To establish the strain along [100] under uniaxial stress that gives SiGe2Sn (Cm) a mean nearest-neighbour distance of 2.448 Å (tolerance 0.001 Å), a series of LDA calculations was performed with GPAW. Runs are available at -1, 0, +1 and +2 % and at no other settings.

At 0 %, the initial run gave a value of 2.442 Å.

The next setting, +1 %, was selected on physical grounds: the value so far was too low, and stretching a crystal usually moves its atoms apart. This run gave 2.448 Å.

The result is within the tolerance, and no further runs were needed. In total the search took two runs.